At which biaxial strain in the (010) plane does the density of TaWN2 (Pmm2) reach 15.617 g/cm³, within 0.020 g/cm³? PBEsol calculations in SIESTA 5.4.2 are used to find out. The accessible settings are limited to -0.5, 0, +0.5 and +1 %.

We start at 0 % and obtain 15.711 g/cm³. The search moves to +1 %, because the value is too high and stretching a crystal usually lowers its density. The result there is 15.491 g/cm³. The last two runs, joined by a straight line, point to about +0.43 %. At +0.5 %, the nearest setting available, the result is 15.603 g/cm³. The tolerance is met, and the search concludes.